### Finding the biaxial strain in the (001) plane that gives Mg2Zn2TeSeS2 (P1) the wanted volume per atom

So here's the problem: for Mg2Zn2TeSeS2 (P1), what biaxial strain in the (001) plane gives a volume per atom of 24.554 Å³, to within 0.040 Å³? We'll work it out with PET-OMat-S calculations in UPET. We can only run the calculation at a fixed set of settings, namely -3, -2, -1 and 0 %.

The first run, at 0 %, gives 24.848 Å³. The current value is too high. It is known that stretching a crystal usually gives it more volume. Following that, the next setting is -1 %, with a result of 24.575 Å³. Since this is within the tolerance of the target value, there is no need for another run.